So for K2PtH4 (I4/mmm), we're looking for the thickness of a film with (100) faces where the band gap comes out at 2.70 eV, within 0.03 eV. The runs are PBE, done in SIESTA. The structures weren't relaxed with the same method. That was done beforehand with PBEsol. The choices are 5.7, 8.5, 11.3 and 14.2 Å. Those are the only settings we can run.

At 14.2 Å, the result is 2.49 eV. That's our starting point. The first run used the extreme setting. Its value came out too low. That leaves one direction. We try 11.3 Å and get 2.59 eV. The value moved toward the target but stopped short. So we try 8.5 Å, further along. It gives 2.71 eV. This one is within the tolerance. So we are finished. It took three runs.